Goal: the strain along [100] under uniaxial stress where Zn2Hg2SeS3 (Pmm2)'s uniaxial stress comes to -1.0 GPa, within 0.1 GPa. Calculations are done with PBE in VASP. We can run the calculation at -1.6, -0.8, +0.8 and +1.6 % only.

The first run is at -0.8 %. It gives -0.5 GPa. The current value is too high. Physics tells us that more stretching needs more tensile stress. This points to -1.6 %, which gives -1.0 GPa. This meets the target -1.0 GPa. No further runs are needed.